At which biaxial strain in the (111) plane does the minimum direct gap of AlN (rock salt) come to 5.84 eV, within 0.06 eV? We answer this with r2SCAN runs in VASP 6.6.1. The setup allows runs at -2, -1, 0, +1 and +2 % and at no other settings.

We start at 0 % and get 6.61 eV. The result lies above the target. To find out which way to go, we run at +2 % and get 5.84 eV. The result falls within the tolerance, and the search ends.